### Screening crystals of four elements for a target volume per atom

The search covers 11 crystals of four elements for a volume per atom of 16.0 Å³ ± 0.7 Å³. Each candidate is calculated separately with PBE in VASP.

The table gives the known mean atomic mass of every candidate.

<table>
<tr><th>candidate</th><th>structure</th><th>mean atomic mass (u)</th></tr>
<tr><td>ZnCd2SeS2</td><td>P-3m1</td><td>72</td></tr>
<tr><td>SrCaSO</td><td>P4/mmm</td><td>44</td></tr>
<tr><td>Ca2TiSiP4</td><td>P-42m</td><td>35</td></tr>
<tr><td>Al4BSbP2</td><td>I-42m</td><td>38</td></tr>
<tr><td>Cs2ZnSbCl6</td><td>Fm-3m</td><td>67</td></tr>
<tr><td>EuAgSeF</td><td>P4/nmm</td><td>89</td></tr>
<tr><td>GaSbTe2S</td><td>P3m1</td><td>96</td></tr>
<tr><td>H6C3NO</td><td>P-1</td><td>7</td></tr>
<tr><td>ZnBe2SO3</td><td>Cm</td><td>23</td></tr>
<tr><td>NaHf3NbBi3</td><td>P6/mmm</td><td>160</td></tr>
<tr><td>Na4AlPS4</td><td>F-43m</td><td>28</td></tr>
</table>

Among crystals of four elements, a higher mean atomic mass has mostly gone with a larger volume per atom in earlier results. The search uses this to choose candidates.

The search starts with Cs2ZnSbCl6: volume per atom is 30.6 Å³. H6C3NO follows, chosen for its lower mean atomic mass of 7 u. Result: 9.5 Å³. The last two results, joined by a straight line, point to a mean atomic mass of about 25 u. Next is ZnBe2SO3 (23 u): 14.0 Å³. Linear estimate: mean atomic mass near 30 u. The nearest remaining candidate, Na4AlPS4 at 28 u, gives 28.2 Å³. The search rule, applied to the data collected, narrows the required mean atomic mass to between 23 u and 28 u. None of the candidates still untested lies inside these limits. ZnBe2SO3 came closest, with 14.0 Å³. The search is therefore stopped without a crystal that meets the target of 16.0 Å³.